### Using the strain along [100] under uniaxial stress to reach a target volume per atom for Li2ClF (P4/mmm)

In this example, the question is at which strain along [100] under uniaxial stress the volume per atom of Li2ClF (P4/mmm) reaches 12.60 Å³, within 0.02 Å³. To answer it, we run calculations with PET-OMAD-S in UPET 0.3.1. Before you choose, check which settings are available. The calculations exist only for -1.5, 0, +1.5 and +3 %.

At +1.5 %, the first run comes out at 12.83 Å³.

So far the value is too high. Since stretching a crystal usually gives it more volume, the next setting should lie on the side this points to, so we try -1.5 %. It gives 12.61 Å³.

We are now within the tolerance, which ends the search after two runs.